**Si2GeN4 (R3m): adjusting pressure to reach a chosen lattice parameter a**

We look for the pressure that gives Si2GeN4 (R3m) a lattice parameter a of 5.592 Å, to within 0.004 Å, using CHGNet 0.3.0 in the chgnet package. The setup allows runs at 0, 2.5, 5, 7.5 and 10 GPa and at no other settings.

We begin with 0 GPa, which yields 5.641 Å.

The value so far is too high. Since pressure usually shortens the lattice parameters, the next run moves to 5 GPa, which gives 5.599 Å.

The value moves toward the target but does not reach it, so we go further to 7.5 GPa: 5.580 Å.

No setting meets the target. The neighbouring settings 5 GPa and 7.5 GPa bracket 5.592 Å, yet both miss the tolerance. 5 GPa comes closest at 5.599 Å, and linear interpolation puts the target near 5.9 GPa.